The task is to find, among 9 crystals of space group P6_3/mmc, a crystal with a density of states near the Fermi level of 0.394 states/eV per atom, within 0.020 states/eV per atom. Each candidate is calculated in turn with RPBE in SIESTA. The geometries used here come from an earlier relaxation with PBEsol. The candidates and their mean atomic mass, which is known in advance, are as follows.

\begin{tabular}{lr}
\hline
candidate & mean atomic mass (u) \\
\hline
MnRu3 & 89.5 \\
Ti3Sn & 65.6 \\
FeRu3 & 89.8 \\
MnIr3 & 157.9 \\
Zr2VN & 61.8 \\
MnZn3 & 62.8 \\
Zr2AlN & 55.9 \\
Zr2TiN & 61.1 \\
Zr2CrN & 62.1 \\
\hline
\end{tabular}

In earlier results for crystals of space group P6_3/mmc, mean atomic mass and density of states near the Fermi level mostly rise together: a higher mean atomic mass tends to mean a higher density of states near the Fermi level.

First up is Ti3Sn. Its density of states near the Fermi level is 1.021 states/eV per atom. Since the result is above the target, we pick a crystal with a lower mean atomic mass, namely Zr2AlN (55.9 u). It gives 0.376 states/eV per atom. That matches the target of 0.394 states/eV per atom, so this is the crystal we were looking for, found after two runs.